## Matching an effective electron mass specification within crystals that contain oxygen

To find which of 10 crystals that contain oxygen reaches an effective electron mass of 0.710 mₑ (within 0.030 mₑ), candidates were run one by one with HSE06+D3 in VASP.

The table below lists the minimum direct gap of each candidate, taken from earlier calculations.

```
candidate    structure  minimum direct gap (eV)
H2SeC10O2F4        P-1                    4.118
CO2               Pa-3                    8.572
TiAs2O6F2        P-3m1                    4.285
TiP2O6F2         P-3m1                    4.128
CO2               Cmce                    8.759
H2C10SO2F4         P-1                    4.256
RuO4              C2/c                    3.927
AsOF                Cc                    5.641
CSO                R3m                    6.372
TeH2C10O2F4        P-1                    3.706
```

Within crystals that contain oxygen, the minimum direct gap and the effective electron mass have tended to move in opposite directions: those with a larger minimum direct gap mostly have a smaller effective electron mass. This informs the choice.

A first calculation for CSO returns 1.473 mₑ.

With the result too high, the search moves to CO2 (Cmce), whose minimum direct gap is 8.759 eV, a larger value. It yields 0.706 mₑ.

This is the crystal the search was looking for, so it ends here.